Runs with PET-OMat-S in UPET 0.3.1 determine at which strain along [110] under uniaxial stress the density of HgRu3C (Pm-3m) comes to 12.51 g/cm³, within 0.01 g/cm³. Runs can be made at -3, -2, -1 and 0 % and at no other settings.

A first run at 0 % gives 12.41 g/cm³.

The current value is too low, and stretching a crystal usually lowers its density. The search therefore moves to -1 %, which yields 12.46 g/cm³.

A straight line through the last two runs reaches the target at about -2.0 %. The nearest available setting, -2 %, gives 12.51 g/cm³.

With the target of 12.51 g/cm³ met within tolerance, no further run is needed. The search took three runs.